In this example we search 12 crystals of space group Imm2 for one with a transverse speed of sound of 2.478 km/s, within 0.070 km/s. Each candidate's transverse speed of sound is calculated in turn with SevenNet-l3i5 in SevenNet 0.13.0.

Here is the mean nearest-neighbour distance of each candidate, as found in earlier calculations.

| candidate | mean nearest-neighbour distance (Å) |
|---|---|
| CrPd3Rh5 | 2.6329 |
| Mg2Hg3Se5 | 2.6446 |
| ZrHf3TiN5 | 2.2249 |
| Al2In3Sb3As2 | 2.6865 |
| Si2Ge3Sn | 2.4610 |
| TiCoNiSi6 | 2.3665 |
| Mg5TeSe2S2 | 2.5378 |
| Mg2Hg3S5 | 2.5091 |
| Ag2Au6Sn | 2.9377 |
| Mg2Hg3O5 | 2.0826 |
| ZrHfCrN3 | 2.0003 |
| Zn4HgTeSe4 | 2.5379 |

In earlier results for crystals of space group Imm2, the mean nearest-neighbour distance and the transverse speed of sound mostly move in opposite directions, with a larger mean nearest-neighbour distance going with a lower transverse speed of sound. This tells us which candidate to pick.

First, ZrHf3TiN5: the calculation gives 3.361 km/s. We are above the target, so we go to Mg2Hg3S5, whose mean nearest-neighbour distance is larger at 2.5091 Å. This gives 1.685 km/s. The last two results define a straight line that reaches the target at a mean nearest-neighbour distance of about 2.3746 Å. TiCoNiSi6, with 2.3665 Å, is the closest of the remaining crystals, and it gives 3.211 km/s. A straight line through the last two results puts the target at a mean nearest-neighbour distance of about 2.4350 Å. Of the crystals left, Si2Ge3Sn comes nearest, with 2.4610 Å, and it gives 2.548 km/s. The result is near enough to 2.478 km/s, and this crystal is the one we wanted.